# Finding the biaxial strain in its plane that gives WMoTe4 (single layer) a wanted electron affinity

Using PBE in VASP, the electron affinity of WMoTe4 (single layer) is calculated at several values of the biaxial strain in its plane until it comes to 3.928 eV, within 0.010 eV. Possible runs are restricted to the settings 0, +0.8, +1.6 and +2.4 %.

Starting at 0 %, the value comes out as 3.724 eV.

Next run: +1.6 %, which gives 3.926 eV. It was chosen because the first run used a setting at one end of the range and gave too low a value, so all remaining candidates lie on one side.

This is within the tolerance, so the search stops here.